# Picking a crystal from the aluminium vacancies by its defect formation energy

Question for this entry: which of the 11 aluminium vacancies reaches a defect formation energy of 8.804 eV (within 0.300 eV)? Each candidate gets its own MACE-MPA-0 calculation in MACE 0.3.16. Listing the outward shift of the neighbours of each candidate, taken from calculations done before:

| candidate | crystal structure | defect | mean outward shift of neighbours (Å) |
|---|---|---|---|
| AlGa2P3 | P3m1 | Al vacancy (site 1 of 2), cell of 35 atoms | -0.114 |
| Al6InP7 | R3m | Al vacancy (site 3 of 6), cell of 41 atoms | -0.132 |
| MgAl2 | P-3m1 | Al vacancy, cell of 26 atoms | -0.007 |
| InAlN2 | I-42d | Al vacancy, cell of 31 atoms | 0.222 |
| Al8As5P3 | Cm | Al vacancy (site 1 of 8), cell of 31 atoms | -0.263 |
| AlCuO2 | P6_3/mmc | Al vacancy, cell of 31 atoms | 0.137 |
| Zn2Al3InO8 | Cm | Al vacancy (site 3 of 3), cell of 27 atoms | 0.182 |
| Al2CS | R3m | Al vacancy (3-fold site), cell of 27 atoms | 0.273 |
| TaNb3Al12 | P2/m | Al vacancy (site 2 of 6), cell of 31 atoms | -0.046 |
| ZnAl6Pd | Pmmm | Al vacancy (site 1 of 3), cell of 31 atoms | -0.033 |
| NbAlRu2 | P4/mmm | Al vacancy, cell of 31 atoms | 0.011 |

Previous results for aluminium vacancies link a larger outward shift of the neighbours with a higher defect formation energy in most cases, and I choose the next candidate with that in mind.

For the Al vacancy in AlGa2P3, the first candidate, the result is 3.765 eV.

The result is below the target, so I picked the Al vacancy in AlCuO2, with a larger outward shift of the neighbours of 0.137 Å. Result: 8.996 eV.

That matches 8.804 eV within tolerance, so I have my crystal.